Search for the pressure that gives Cd2SeS (P3m1) a target change in volume per atom

At which pressure does Cd2SeS (P3m1) have a change in volume per atom of −1.0 %? A deviation of up to 0.1 % is accepted. The search uses SevenNet-l3i5 calculations run in SevenNet. Calculations can be performed at 0.5, 1, 1.5 and 2 GPa and at no other setting.

At 2 GPa, the first run gives −3.7 %.

The first run used a setting at one end of the range. Its result was too low. Only settings on one side now remain. The next run uses 1.5 GPa. It gives −2.8 %.

Drawing a straight line through the last two runs puts the target at about 0.50 GPa. The run is made at 0.5 GPa, as close as possible. It gives −1.0 %.

The target of −1.0 % is met within the tolerance. The search stops here.